I looked for the strain along [100] under uniaxial stress that gives WSiGe (Cmcm) a uniaxial stress of 7.20 GPa, allowing 0.70 GPa either way. The calculations use LDA in GPAW 26.7.0. The available runs cover -1.6, -0.8, +0.8 and +1.6 % and nothing in between.

Starting at +0.8 %, I obtain 3.50 GPa.

At this point the value was too low, and it is known that more stretching needs more tensile stress. Following that, I tried +1.6 %, which gave 6.78 GPa.

That is close enough, so no further runs were needed.